A target band gap of 0.799 eV, with a tolerance of 0.020 eV, is set for Al4AsP3 (Amm2). The required biaxial strain in the (001) plane is located by calculations with LDA in VASP 6.6.1. The available settings are limited to -3.6, -2.4, -1.2 and 0 %.

A first run is made at 0 % and gives 1.178 eV.

The first run was made at one end of the available settings, and its value was too high. Only settings on one side remain, so -2.4 % was run next. It gave 0.936 eV.

A straight-line estimate through the last two points gives about -3.8 %. The nearest available setting is -3.6 %, and it yields 0.804 eV.

The tolerance is met, and the search is concluded after three runs.